In this example we had 11 films with (010) faces and wanted to find one with a surface energy of 0.30 J/m², within 0.05 J/m². We calculated the surface energy with PET-MAD-S 1.6+D3(BJ) in UPET 0.3.1, one candidate at a time.

The mean nearest-neighbour distance of each candidate was already known from earlier calculations. We listed these values in the table below.

| candidate | crystal structure | film | mean nearest-neighbour distance (Å) |
|---|---|---|---|
| YSc2InN4(010) | C2/m | 6.6 Å | 2.11 |
| ZnSnAsP(010) | Cc | 12.2 Å | 2.41 |
| AlIn2As2P(010) | Cm | 8.3 Å | 2.44 |
| AlGaSe3(010) | Cm | 7.6 Å | 2.37 |
| Ba2LaNbO6(010) | C2/m | 9.2 Å | 2.15 |
| Sr3P4(010) | Fdd2 | 8.6 Å | 2.58 |
| Sc2InN3(010) | Immm | 6.8 Å | 2.23 |
| AlGa3Bi2As2(010) | Cm | 6.5 Å | 2.52 |
| Lu2YN3(010) | Immm | 9.6 Å | 2.31 |
| Al2Ga3InSb6(010) | Cm | 13.1 Å | 2.66 |
| CdHg4TeSe4(010) | Imm2 | 4.5 Å | 2.61 |

Among films with (010) faces, a larger mean nearest-neighbour distance had mostly gone together with a lower surface energy in earlier results. This pattern helped us decide which candidate to try.

Our first calculation was for AlIn2As2P(010), which gave 0.82 J/m². This was too high, so next we chose a crystal with a larger mean nearest-neighbour distance: CdHg4TeSe4(010), whose mean nearest-neighbour distance is 2.61 Å. It gave 0.29 J/m². Since this matched the target of 0.30 J/m² closely enough, we had found the crystal we wanted.